Which of these 11 crystals that contain hydrogen has a minimum direct gap of 3.92 eV, within 0.10 eV? The minimum direct gap is calculated with TASK in GPAW, one candidate at a time. Each crystal structure had first been relaxed with PBEsol, and these calculations build on that.

Below is the mean atomic mass of each candidate, known beforehand.

| candidate | mean atomic mass (u) |
|---|---|
| Mg3SbH3 (Pm-3m) | 28.24 |
| ScH3O3 (P6_3/m) | 13.71 |
| BaAlGeH (P3m1) | 59.49 |
| Mg3BiH3 (Pm-3m) | 40.70 |
| Mg3H3N (Pm-3m) | 12.85 |
| Mg3AsH3 (Pm-3m) | 21.55 |
| AgHS (Pmc2_1) | 46.98 |
| LiHS (Pmc2_1) | 13.34 |
| CaH2 (fluorite) | 14.03 |
| AlH3 (R-3c) | 7.50 |
| NaHS (Pmc2_1) | 18.69 |

Earlier results for crystals that contain hydrogen show that those with a higher mean atomic mass mostly have a smaller minimum direct gap, which helps guide the choice.

The first crystal calculated is Mg3AsH3. Its minimum direct gap is 4.63 eV. That is too high, so the next candidate has a higher mean atomic mass: Mg3SbH3, with 28.24 u. It gives 3.95 eV. This crystal is within the tolerance, and the search is complete.